The task is to find the biaxial strain in the (0001) plane at which AlBN2 (P3m1) has a minimum direct gap of 4.24 eV, within 0.04 eV. The runs use PBEsol in VASP. The calculations can be done at 0, +1.5, +3 and +4.5 % and at no other setting.

At 0 %, the first run gives 5.01 eV. A value that is too high at an end setting leaves one direction open. The search takes that direction. +1.5 % gives 4.82 eV. The last step went the right way but not far enough. The next run is at +3 %, further on. It gives 4.56 eV. From the last two runs, a straight line puts the target at about +4.8 %. At +4.5 % the value is 4.26 eV. This lies within the tolerance. The search ends.